At which pressure does the volume per atom of Ni3PtSi3Ge (Pm) come to 12.886 Å³, within 0.050 Å³? The question was answered with MACE-MPA-0 calculations carried out in MACE. Runs are available at 0, 2, 4 and 8 GPa and at no other settings, which means the setting in question can only be one of these.

A first calculation at 2 GPa yields 13.151 Å³. It is known that pressure lowers the volume per atom. With the current value too high, this pointed the search toward 8 GPa, and the run there gave 12.734 Å³. A straight line through the last two runs reaches the target at about 5.8 GPa, so the nearest available setting, 4 GPa, is taken next and gives 13.001 Å³. Here the search stops short of success: the target 12.886 Å³ lies between the results for 4 GPa and 8 GPa, with no setting in between, and neither result is within the tolerance. The closer one is 4 GPa, at 13.001 Å³, and linear interpolation suggests about 5.7 GPa.